**Which of the crystals of three elements meets a target maximum zone-centre phonon frequency without LO shift**

Target: a maximum zone-centre phonon frequency without LO shift of 624 cm⁻¹, within 30 cm⁻¹. Candidates: 10 crystals of three elements. Method: SevenNet-l3i5 in SevenNet, one candidate per run.

The table lists the mean nearest-neighbour distance for each candidate, taken from earlier calculations.

| candidate | structure | mean nearest-neighbour distance (Å) |
|---|---|---|
| ZrNbN2 | P-6 | 2.18 |
| Ta2ZnO6 | P4_2/mnm | 2.01 |
| AlPd2Ge | C222 | 2.56 |
| ScBN2 | P3m1 | 1.69 |
| Li2Sn2C3 | R3m | 2.14 |
| Mg2SnS3 | Immm | 2.62 |
| InNiAg | P3m1 | 2.62 |
| CdPbSe2 | R-3m | 2.95 |
| Gd2PSe | R-3m | 2.87 |
| GeSnPb2 | P3m1 | 2.81 |

The choice draws on earlier results for crystals of three elements: there, a larger mean nearest-neighbour distance usually comes with a lower maximum zone-centre phonon frequency without LO shift. For Mg2SnS3, the first candidate, the maximum zone-centre phonon frequency without LO shift comes out as 252 cm⁻¹. This is too low, so the next candidate has a smaller mean nearest-neighbour distance: ZrNbN2, at 2.18 Å. It gives 632 cm⁻¹. With this result, the crystal sought is found after two runs.